The question is at which strain along [001] under uniaxial stress the uniaxial stress of TaNbC2 (C2/m) reaches -3.5 GPa, to within 0.8 GPa. We answer it by calculation with r2SCAN in VASP 6.6.1. We should keep in mind that runs can only be made at the following settings: -1.6, -0.8, +0.8 and +1.6 %.

The first run, at +0.8 %, gives 3.8 GPa. The value so far is too high. Since more stretching needs more tensile stress, the next setting should lie on the side this indicates, and so we take -1.6 %, which gives -8.0 GPa.

The straight line through the two most recent results crosses the target close to -0.68 %. So we run at -0.8 %, the nearest setting, and get -4.0 GPa. This is within the tolerance, and the search is complete after three runs.